Goal: the biaxial strain in the (0001) plane at which Al6CoNiRu (P-3m1) has a volume per atom of 15.19 Å³, within 0.02 Å³. Calculations with PBEsol in VASP. Only -1, 0, +1 and +2 % are available as settings.

Beginning at 0 %: 15.34 Å³.

Value too high. Because stretching a crystal usually gives it more volume, the search moves to -1 %. Result: 15.20 Å³. The target of 15.19 Å³ is met within tolerance, so the search stops here.